We want the biaxial strain in the (0001) plane at which the mean nearest-neighbour distance of Zn4CdS5 (R3m) comes to 2.3252 Å, give or take 0.0010 Å, and we are finding it with PBEsol in VASP. For now, the set of settings we can run is limited to -2.4, -1.2, 0, +1.2 and +2.4 %.

We started at 0 % and got 2.3348 Å. Our current value is too high, and stretching a crystal usually moves its atoms apart. That tells us which side to search, so the next setting was −2.4 %, giving 2.3219 Å. Since the target falls between what we got at −2.4 % and at 0 %, the next run is at −1.2 %, between the two. The result is 2.3287 Å. Between the neighbouring settings −2.4 % and −1.2 % lies the target of 2.3252 Å, and neither result lands within the tolerance. The nearest is −2.4 % at 2.3219 Å. For reference, a straight line through both results hits 2.3252 Å at about −1.8 %.